I ask at which biaxial strain in the (010) plane the band gap of Ge2SeS (Pmn2_1) reaches 1.184 eV, within 0.020 eV, and answer it with r2SCAN+rVV10 calculations in VASP 6.6.1. Only the settings -0.8, 0, +0.8 and +1.6 % are open to calculation.

A first calculation at -0.8 % yields 0.964 eV. I began at an extreme setting, and the value came out too low. That leaves the settings on a single side, and of these I take +0.8 % next. The result is 1.342 eV. A straight line through the last two runs reaches the target at about +0.13 %. The nearest setting available is 0 %, which gives 1.177 eV. The result falls inside the tolerance, and I stop the search at this point.